The question: at which thickness of a film with (110) faces does the band gap of Cs2PbCl6 (Fm-3m) reach 1.81 eV, within 0.02 eV? Calculations with PBE in GPAW 26.7.0 answer it. Only the settings 3.8, 7.6, 11.5 and 15.3 Å are open to us.

The first run, at 7.6 Å, gives 1.67 eV. This value is too low. One run does not show which way to go. So a second run is made at 11.5 Å, and it gives 1.47 eV. The last step made things worse. Going to 3.8 Å instead, on the other side, gives 1.80 eV. This falls within the tolerance. No further runs are needed.

For reference, the next table gathers all of these runs in the order in which they were done.

```
thickness (Å)  band gap (eV)
7.6                     1.67
11.5                    1.47
3.8                     1.80
```